### Biaxial strain in the (100) plane needed for a chosen in-plane stress in W2MoO9 (Cmmm)

The aim here is to find the biaxial strain in the (100) plane at which W2MoO9 (Cmmm) has an in-plane stress of 5.7 GPa, give or take 1.0 GPa. Each run uses MACE-MPA-0 in MACE. For this, the options are -3, -1.5, +1.5 and +3 %, with nothing outside that list.

At -1.5 %, the first result is -6.7 GPa. So far the result is too low, and more stretching needs more tensile stress. That points to +3 %, and the run there gives 11.1 GPa. A straight line through the last two runs reaches the target at about +1.6 %. The nearest available setting is +1.5 %, which gives 5.9 GPa. This is close enough to 5.7 GPa, and the search ends.

The table below lists every run described above, in the order in which it was made.

```
strain (%)  in-plane stress (GPa)
-1.5                         -6.7
3                            11.1
1.5                           5.9
```